The aim here is to find, among 13 crystals that contain silicon, one with a Young's modulus of 181.4 GPa to within 6.0 GPa. Each candidate gets its own MACE-MPA-0 calculation in MACE 0.3.16, one after the other. Here is the formation energy of every candidate, as found in earlier calculations.

| candidate | structure | formation energy (eV/atom) |
|---|---|---|
| Pd3PtSiGe3 | Pm | -0.4911 |
| Si5PbN8 | Pm | -0.6732 |
| ZrTiMoSi6 | P2 | -0.4894 |
| Ni4SiGe3 | I4mm | -0.2370 |
| Al4CoNi3Si4 | P2_1/m | -0.4547 |
| Si3GeSn2N8 | Cc | -0.5003 |
| Si2Ge3Sn | I-4m2 | 0.0699 |
| Lu2TaNbSi4O16 | P-4m2 | -3.1052 |
| VCr3Si4 | R3 | -0.3520 |
| ZrIr2MoSi2 | Pmn2_1 | -0.8411 |
| MnFePdSi | F-43m | -0.2561 |
| VCo4Si10 | I4/mmm | -0.3861 |
| LuScSiGeO7 | P1 | -3.0766 |

We lean on earlier results for crystals that contain silicon, in which a higher formation energy mostly goes together with a lower Young's modulus.

The search opens with Ni4SiGe3. Its Young's modulus is 116.7 GPa. Too low. Going to a lower formation energy, we tried ZrIr2MoSi2 (-0.8411 eV/atom) and got 255.7 GPa. From the last two points, a straight line suggests a formation energy of about -0.5182 eV/atom. We picked Si3GeSn2N8, the closest remaining candidate at -0.5003 eV/atom, and got 175.6 GPa. With that, we have found the crystal we wanted, and no further candidates need checking.